Search over biaxial strain in the (0001) plane for a target volume per atom of Al3AsP2 (P-3m1)

At which biaxial strain in the (0001) plane does the volume per atom of Al3AsP2 (P-3m1) reach 17.35 Å³, within 0.03 Å³? GFN1-xTB calculations in tblite answer this. The available settings are 0, +1, +2 and +3 %, and no others.

A first calculation at 0 % yields 17.00 Å³. The value so far is too low. Since stretching a crystal usually gives it more volume, the next setting is +2 %, which gives 17.33 Å³. That meets the target 17.35 Å³ within the tolerance. Search complete after two runs.